Finding the strain along [010] under uniaxial stress that gives Si3Ge2SnN8 (Pm) its wanted mean nearest-neighbour distance

This search asks at which strain along [010] under uniaxial stress Si3Ge2SnN8 (Pm) reaches a mean nearest-neighbour distance of 1.794 Å, within 0.001 Å. UPET with PET-OMat-S supplies the values. Only the settings -2, -1, 0, +1 and +2 % are available for a run, and the search stays within them.

The first run, at 0 %, gives 1.792 Å.

The current result is too low. Since stretching a crystal usually moves its atoms apart, the next run moves to +2 %, which gives 1.797 Å.

Drawing a straight line through the last two results, we expect the target at about +0.8 %. The closest setting we can use is +1 %, which yields 1.794 Å.

That is close enough to the target of 1.794 Å, and the search ends here.